At which share of Sc replaced by Ga does the lattice parameter c of Sc3AlN4 (C2/m) come to 5.447 Å, within 0.010 Å? This is determined from SevenNet-l3i5 calculations carried out in SevenNet. The available runs are restricted to 0, 33.3, 66.7 and 100 %, and no intermediate settings can be computed.

At 33.3 %, the first calculation yields 5.375 Å. As the result is too low and its dependence on the setting is not yet known, a second run follows at 100 %, which yields 5.178 Å. A straight line through the last two runs reaches the target at about 9 %. The nearest available setting, 0 %, gives 5.441 Å. This value meets the target of 5.447 Å within the tolerance, and no further run is needed.